Among 8 sheets that contain bromine, one with a minimum direct gap of 2.7 eV within 0.1 eV is sought. rev-vdW-DF2 calculations in Quantum ESPRESSO, one candidate at a time. Below are the mean nearest-neighbour distances of all candidates, as calculated earlier.

| candidate | form | mean nearest-neighbour distance (Å) |
|---|---|---|
| PbBrF | single layer | 2.754 |
| InBr3 | 2 layers | 2.712 |
| PbBr2 | parallel, Br over a deeper Br | 3.057 |
| Ge2PBr | 2 layers | 2.499 |
| SnPbBr4 | 2 layers | 3.020 |
| CdBr2 | single layer | 2.801 |
| PbIBr | single layer | 3.124 |
| GePbPBr | 2 layers | 2.648 |

For sheets that contain bromine, earlier results link a larger mean nearest-neighbour distance mostly to a larger minimum direct gap. The choice of candidates follows this.

First candidate: CdBr2, 3.2 eV. The value is above the target, so the next candidate has a smaller mean nearest-neighbour distance. This is GePbPBr (2.648 Å), which gives 1.0 eV. Linear estimate: mean nearest-neighbour distance of about 2.766 Å. Closest remaining candidate PbBrF (2.754 Å) gives 3.4 eV. The last two results, joined linearly, point to a mean nearest-neighbour distance of about 2.723 Å. Of those left, InBr3 is closest (2.712 Å). Result 2.6 eV. Match found after four runs: this crystal meets 2.7 eV within tolerance.